The aim is to find, among 8 crystals that contain boron, a crystal with a band gap of 1.1 eV, to within 0.2 eV. Each candidate is calculated in turn with HSE06 in VASP. Known values of the mean atomic mass for the candidates:

```
candidate    structure  mean atomic mass (u)
Sc3BN4            P3m1                 25.21
BP         zinc blende                 20.89
GaBAs2           P-4m2                 57.59
BN                Fmm2                 12.41
GaBAs2           I-42d                 57.59
Ga3BAs4           Amm2                 64.96
BN         zinc blende                 12.41
Ga2BAs3           P3m1                 62.50
```

Among crystals that contain boron, a higher mean atomic mass has mostly gone with a smaller band gap in earlier results. This guides which candidate I try next. I start with Ga2BAs3, which gives 0.8 eV. Too low. I pick GaBAs2 (P-4m2), with a lower mean atomic mass of 57.59 u, and get 1.2 eV. This is the crystal I was looking for, so the search ends here.